## Search over biaxial strain in the (001) plane for a chosen volume per atom of HfWTe8 (P422)

This search looks for the biaxial strain in the (001) plane at which the volume per atom of HfWTe8 (P422) equals 29.40 Å³ within 0.06 Å³. Each run is a PBE calculation in VASP. Calculations can be run at -2.25, -1.5, -0.75 and 0 %, but not at values in between or beyond these.

At 0 %, the first calculation yields 30.60 Å³. So far the result has been too high. Stretching a crystal usually gives it more volume, which is why I chose -0.75 % for the next run. The result was 30.20 Å³.

A linear estimate from the last two runs puts the target near -2.25 %, so I run at -2.25 %, the closest setting available. It gives 29.39 Å³. This result is close enough to the target of 29.40 Å³, and I end the search after three runs.